A crystal with a density of 6.428 g/cm³, to within 0.400 g/cm³, is to be found among 11 crystals of space group I4/mmm. Each candidate is calculated in turn with LDA in ABINIT. Known values of the mean atomic mass for the candidates are given in the following table.

| candidate | mean atomic mass (u) |
|---|---|
| CaC2 | 21.4 |
| WSi2 | 80.0 |
| Hf3Ge | 152.0 |
| WGe2 | 109.7 |
| Sb | 121.8 |
| MoSi2 | 50.7 |
| NbAl3 | 43.5 |
| MoGe2 | 80.4 |
| Al2Ru | 51.7 |
| Si | 28.1 |
| AlAu2 | 140.3 |

In the earlier results for crystals of space group I4/mmm, the density was mostly higher for crystals whose mean atomic mass is higher. This trend guided the order in which candidates were examined. The search begins with NbAl3, which gives 4.720 g/cm³. Since the value is too low, a candidate with a higher mean atomic mass is chosen. Al2Ru (51.7 u) gives 6.414 g/cm³. The target 6.428 g/cm³ is thereby met, so this crystal was taken as the one looked for.